**The minimum direct gap of crystals of four elements and the search for a target value**

The question was which of 9 crystals of four elements would reach a minimum direct gap of 3.746 eV, to within 0.100 eV. To answer it, the minimum direct gap was calculated for one candidate after another with r2SCAN+rVV10, using the unnamed code. For each candidate, the mean nearest-neighbour distance was known from earlier calculations. The values were as follows.

```
candidate           mean nearest-neighbour distance (Å)
SiGe2Pb3C6 (P31m)                                  2.00
Sr2NbBiO6 (Amm2)                                   2.02
Cs2GePbI6 (Fm-3m)                                  3.23
Cd5TeSe3S (Imm2)                                   2.64
Sr2TiSnO6 (Fm-3m)                                  2.13
Ca2ZrGeO6 (Amm2)                                   1.96
InGaZnO4 (R3m)                                     1.98
Be4CdSe2S3 (R3m)                                   2.16
Ga2GeSb2Se7 (P3m1)                                 2.68
```

Among crystals of four elements, a larger mean nearest-neighbour distance had mostly come with a smaller minimum direct gap in earlier results, so this trend was followed when picking candidates.

The first candidate was Sr2TiSnO6, with a calculated minimum direct gap of 3.621 eV.

This was too low, so a crystal with a smaller mean nearest-neighbour distance was chosen next: Sr2NbBiO6, whose mean nearest-neighbour distance was 2.02 Å. It gave 3.736 eV.

The result was within the tolerance, so this crystal was the one looked for.